The task is to determine the biaxial strain in the (0001) plane at which the density of CaAl2Si2 (P-3m1) reaches 2.26 g/cm³, within 0.01 g/cm³. This is addressed by calculations with PBE in Quantum ESPRESSO. Only the following settings can be evaluated: 0, +1, +2 and +3 %.

An initial run is made at +1 % and gives 2.33 g/cm³. The value so far is too high. Since stretching a crystal usually lowers its density, the next run uses +2 %, which gives 2.29 g/cm³. Drawing a straight line through the two most recent results gives an estimate of about +2.8 %. At +3 %, the nearest setting available, the value is 2.26 g/cm³. The result agrees with the target of 2.26 g/cm³ within the tolerance, so no further runs are needed.